The aim here is to find the strain along a shortest lattice vector under uniaxial stress at which the band gap of Sn2SeS3 (single layer) reaches 1.788 eV within 0.001 eV, using HSE06 calculations in VASP. The calculations start from structures that had already been relaxed with r2SCAN. Runs are available at 0, +1.5, +3 and +6 % and at no other settings, which means the setting in question can only be one of these.

At +6 %, the first value obtained is 1.812 eV. The first run sat at one end of the available settings, and its value came out too high. That left settings on one side only, so the search moved to +3 %, which gave 1.791 eV. Continuing in the same direction, the next run at +1.5 % gives 1.788 eV. That is close enough to 1.788 eV to fall within the tolerance, and no further runs were needed.

The following table gathers these runs, ordered as they were performed.

| strain (%) | band gap (eV) |
|---|---|
| 6 | 1.812 |
| 3 | 1.791 |
| 1.5 | 1.788 |